Finding the pressure at which the lattice parameter a of TaAlO4 (Cmmm) is 6.340 Å, within 0.004 Å, took several PBEsol calculations in VASP, which I describe below. Runs are possible only at 0, 3, 6 and 9 GPa, so that is the set of settings to choose from.

I started at 0 GPa and got 6.390 Å. Since the value was too high and pressure usually shortens the lattice parameters, the sensible next step was 3 GPa. It gave 6.364 Å. Drawing a straight line through the last two results puts the target at roughly 5.8 GPa. The closest setting I could use was 6 GPa, and there the result was 6.340 Å. Since this lies within the tolerance, the search was complete after three runs.